### On the strain along [001] under uniaxial stress required for a given Fermi velocity in VWN2 (Pmm2)

The question addressed here is what strain along [001] under uniaxial stress gives VWN2 (Pmm2) a Fermi velocity of 3.910 ×10⁵ m/s, allowing a deviation of 0.009 ×10⁵ m/s. It is answered by calculations with PBE in FLEUR. The crystal structures used here had previously been relaxed with r2SCAN. Runs can be carried out at -2.4, -1.6, -0.8 and 0 % and at no other settings.

The value obtained at 0 %, the starting point, is 3.846 ×10⁵ m/s. The value from the first run, taken at an end of the range, was too low. Since the search cannot go further in that direction, it proceeds to −0.8 %, where the value is 3.907 ×10⁵ m/s. This result is close enough to the target, within the stated tolerance, and the search ends at this point.